## Which of the crystals with the zinc-blende structure reaches the target formation energy

We ask which of 14 crystals with the zinc-blende structure has a formation energy of 0.302 eV/atom, within 0.030 eV/atom, and calculate the formation energy one candidate at a time with PBE+D3(BJ) in GPAW.

For every candidate, we know the mean atomic mass in advance, as the table shows.

| candidate | mean atomic mass (u) |
|---|---|
| AlAs | 51 |
| BiSe | 144 |
| GeC | 42 |
| GaSb | 96 |
| GaP | 50 |
| ZnO | 41 |
| GaN | 42 |
| GaBi | 139 |
| InS | 73 |
| MoN | 55 |
| GaS | 51 |
| GaAs | 72 |
| BiTe | 168 |
| CuBr | 72 |

The search draws on earlier results for crystals with the zinc-blende structure, in which the formation energy is mostly higher where the mean atomic mass is higher.

The search starts with MoN and yields -0.095 eV/atom.

Since the value lies below the target, we choose a higher mean atomic mass and calculate InS (73 u), which gives -0.303 eV/atom.

InS breaks the rule of thumb, since its result moves away from the target. Other factors besides the mean atomic mass matter, so the search continues. Since the value lies below the target, we choose a higher mean atomic mass and calculate GaBi (139 u), which gives 0.044 eV/atom.

The value falls short, so we move to BiTe, with a higher mean atomic mass of 168 u. It returns 0.311 eV/atom.

The search therefore ends with this crystal after four runs.